Which pressure gives Ni5Ge3 (C2/c) a lattice parameter b of 6.634 Å, within 0.010 Å? We address this with PBEsol calculations in VASP. Calculations are available only at 0, 5, 10, 15 and 20 GPa.

At 10 GPa, the first calculation yields 6.556 Å. The result to date is too low. The next step follows from the fact that pressure usually shortens the lattice parameters. Setting 0 GPa gives 6.655 Å. The target lies between the results at 0 GPa and 10 GPa, so the next run is at 5 GPa, between the two. It gives 6.602 Å. No available setting meets the target. The neighbouring settings 0 GPa and 5 GPa bracket 6.634 Å, but both miss the tolerance. 0 GPa comes closest and gives 6.655 Å. A straight line between the two results crosses the target near 2.0 GPa.